### Searching among crystals of space group P2/m for a wanted lattice parameter b

The task is to find, among 11 crystals of space group P2/m, one whose lattice parameter b is 3.9375 Å, within 0.0500 Å. Candidates are calculated one after another with optB88-vdW in VASP 6.6.1.

For each candidate, the mean atomic mass is known in advance:

<table>
<tr><th>candidate</th><th>mean atomic mass (u)</th></tr>
<tr><td>GeSnS4</td><td>53.26</td></tr>
<tr><td>NiPtRu2</td><td>113.98</td></tr>
<tr><td>LaLuF6</td><td>53.48</td></tr>
<tr><td>GeSnSe2S2</td><td>68.90</td></tr>
<tr><td>GeSnSe4</td><td>84.54</td></tr>
<tr><td>AlNiCu2</td><td>53.19</td></tr>
<tr><td>Fe2NiPt</td><td>91.37</td></tr>
<tr><td>NiPtMo2</td><td>111.42</td></tr>
<tr><td>Si3Ge</td><td>39.22</td></tr>
<tr><td>SrZn2N2</td><td>49.28</td></tr>
<tr><td>LuYF6</td><td>47.23</td></tr>
</table>

Among crystals of space group P2/m, a higher mean atomic mass has mostly gone with a smaller lattice parameter b in earlier results, and this guides which candidate we try. The calculation for GeSnS4, our first candidate, gives a lattice parameter b of 3.5906 Å. That's too low, so next is a crystal with a lower mean atomic mass: LuYF6, at 47.23 u. It gives 3.8908 Å. The value is within the tolerance, so the search ends with this crystal after two runs.